Volume per atom of MgZnO2 (R3m) as a function of pressure

For MgZnO2 (R3m), the pressure is sought at which the volume per atom equals 11.76 Å³ to within 0.04 Å³. Each run uses PBE in CP2K. Calculations are available only at 0, 2, 4, 6 and 8 GPa.

We start at 0 GPa, which gives 12.48 Å³. Given that pressure lowers the volume per atom and that the present value is too high, the next run uses 4 GPa. Its result is 12.10 Å³. A straight line through the last two runs reaches the target at about 7.6 GPa. The nearest available setting is 8 GPa, which gives 11.76 Å³. This run is within the tolerance, and the search concludes after three runs.